Finding the strain along [001] under uniaxial stress at which In3Au4Sn (Pmm2) attains a chosen volume per atom

This section concerns the strain along [001] under uniaxial stress needed for the volume per atom of In3Au4Sn (Pmm2) to reach 20.926 Å³, within a tolerance of 0.003 Å³. I ran r2SCAN+rVV10 calculations in VASP at successive settings. Calculations can be carried out only at the following settings: -3.6, -2.4, -1.2 and 0 %.

My first run used 0 % and gave a value of 20.990 Å³. Given that stretching a crystal usually gives it more volume, and that the value so far was too high, the appropriate next setting was −2.4 %. At this setting I found 20.926 Å³. This is close enough to 20.926 Å³ to fall within the tolerance, so no further runs were needed.